### Dependence of the transverse strain of ZnTe (zinc blende) on strain along [111] under uniaxial stress

We sought the strain along [111] under uniaxial stress at which the transverse strain of ZnTe (zinc blende) reaches -0.196 % within 0.040 %, using PBEsol calculations in the unnamed plane-wave code. Calculations are available only at the following settings: -1.6, -0.8, +0.8 and +1.6 %.

We began at +1.6 %, which yields -0.364 %. Because a crystal that is stretched in one direction usually shrinks across it, a value that is too low indicates on which side the target lies. The next run was therefore made at -0.8 % and yielded 0.192 %.

A linear estimate from the last two results places the target near +0.87 %. At the closest available setting, +0.8 %, we obtain -0.185 %. The tolerance is thus satisfied, and the search terminates after three runs.